# A search over biaxial strain in the (001) plane for a chosen mean nearest-neighbour distance of BeSe (zinc blende)

For BeSe (zinc blende), the question was at which biaxial strain in the (001) plane its mean nearest-neighbour distance would equal 2.2329 Å, to within 0.0010 Å. Runs with PET-MAD-S 1.6 in UPET 0.3.1 were made to answer it. Runs could be performed only at -2.25, -1.5, -0.75 and 0 %.

The first run, at 0 %, gave 2.2361 Å. The result up to this point had been too high. As stretching a crystal usually moves its atoms apart, -0.75 % lay on the side that should correct this, and it gave 2.2295 Å. The target of 2.2329 Å lay between the results for -0.75 % and 0 %, which were neighbouring settings, but neither result was within the tolerance. The closer of the two was 0 %, with 2.2361 Å. A straight line between the two results reached the target at about -0.36 %.